The task is to find, among 12 crystals that contain tin, one with a band gap of 3.265 eV, within 0.100 eV. Candidates are calculated one by one with HSEsol in VASP. The atomic positions and cells were relaxed with LDA before this step. The mean atomic mass of each candidate is already known:

```
candidate           mean atomic mass (u)
Hg2SnSe4 (I-4)                     119.4
SiGe2Sn (Cm)                        73.0
MgSnSeS (R3m)                       63.5
Si3Ge3Sn2 (P3m1)                    67.4
Si3Ge4Sn (P-43m)                    61.7
SnO2 (P4_2/mnm)                     50.2
Ca2TiSnO6 (P4/mmm)                  34.3
Sn5Te2S3 (I4/mmm)                   94.5
Ba2TiSnO6 (Pmm2)                    53.7
SnO2 (P2_13)                        50.2
SnS2 (I-42d)                        60.9
Si3Sn (P3m1)                        50.7
```

In crystals that contain tin, the band gap is mostly smaller where the mean atomic mass is higher. Earlier results show this, and we use it to choose. Hg2SnSe4 is calculated first. It gives 0.847 eV. Since the result is too low, the next candidate has a lower mean atomic mass. This is SiGe2Sn, with 73.0 u. Its result: 0.693 eV. The result for SiGe2Sn moved away from the target. This goes against the rule of thumb. So the mean atomic mass is not all that counts. The search goes on. Since the result is too low, the next candidate has a lower mean atomic mass. This is Ca2TiSnO6, with 34.3 u. Its result: 3.325 eV. This is the crystal that was sought.